Using PBE+D4 in VASP, we look for the thickness of a film with (110) faces at which AlN (rock salt) has a minimum direct gap of 0.816 eV, give or take 0.020 eV. All structures were first relaxed with PBEsol and then used as they were. The available settings are 5.7, 11.5, 17.2 and 22.9 Å. Calculations at any other setting cannot be requested.

A first run at 17.2 Å yields 1.258 eV. The result lies above the target. A second run at 11.5 Å is needed to find the direction, and it gives 1.175 eV. That step helped but did not reach the target. A run further on, at 5.7 Å, gives 0.803 eV. Since this is close enough to 0.816 eV, within the tolerance, no further runs are needed. The search took three runs in total.